I looked for a crystal with a Debye temperature of 673 K, within 20 K, among 13 crystals of space group P-3m1, working through them one at a time with PBEsol in the unnamed code.

Below is a table of the candidates with their mean atomic mass, known in advance.

| candidate | mean atomic mass (u) |
|---|---|
| SiGe5 | 65 |
| Zr4Al2CN | 56 |
| Y2Se3 | 83 |
| HfTaC2 | 96 |
| AlGa2Co2 | 57 |
| ZrMo3N4 | 54 |
| Ba3Ti2SnO9 | 51 |
| Zr2RuN3 | 54 |
| Sc5InN6 | 35 |
| Sc2InN3 | 41 |
| Hf3C2N | 96 |
| Ba2Ag2BiAs | 129 |
| Cd2SnS3 | 73 |

For crystals of space group P-3m1, earlier results show the mean atomic mass and Debye temperature mostly move in opposite directions: where the mean atomic mass is higher, the Debye temperature is mostly lower. That guided the choice.

I started with AlGa2Co2, whose Debye temperature came out at 461 K. This was too low, which called for a lower mean atomic mass. I chose Sc5InN6 at 35 u, and the result was 773 K. A linear estimate from the last two results gives a mean atomic mass of roughly 42 u, so I took Sc2InN3, the nearest of those left at 41 u, and got 672 K. That matches 673 K, so this crystal is the one the search was after.